Goal: a volume per atom of 10.247 Å³ for HfO2 (P4_2/nmc), within 0.040 Å³, set by pressure. All runs are r2SCAN calculations in VASP. Runs are possible only at 0, 5, 10, 15 and 20 GPa.

The first run, at 0 GPa, gives 10.928 Å³.

The current value is too high, and pressure lowers the volume per atom. The search therefore moves to 10 GPa. The result there is 10.458 Å³.

A straight line through the last two runs reaches the target near 14.5 GPa. The nearest available setting, 15 GPa, gives 10.259 Å³.

The result lies within the tolerance, and no further runs are needed.